The task is to find the pressure at which Si2C3 (Imma) has a volume per atom of 9.03 Å³, to within 0.02 Å³. The volume per atom is calculated with PBEsol in Quantum ESPRESSO. Only the settings 0, 3, 6 and 9 GPa are available for the runs, so the answer has to be one of these.

A first run is made at 0 GPa, and it gives 9.28 Å³.

The value so far is too high. Since pressure lowers the volume per atom, the next setting to try is 3 GPa, which gives 9.15 Å³.

A straight line through the last two runs reaches the target at about 5.8 GPa. The nearest available setting is 6 GPa, which gives 9.04 Å³.

No more runs are needed, since this result is within the tolerance of the target.

To close, the runs are gathered in one table, kept in the order in which they were made.

| pressure (GPa) | volume per atom (Å³) |
|---|---|
| 0 | 9.28 |
| 3 | 9.15 |
| 6 | 9.04 |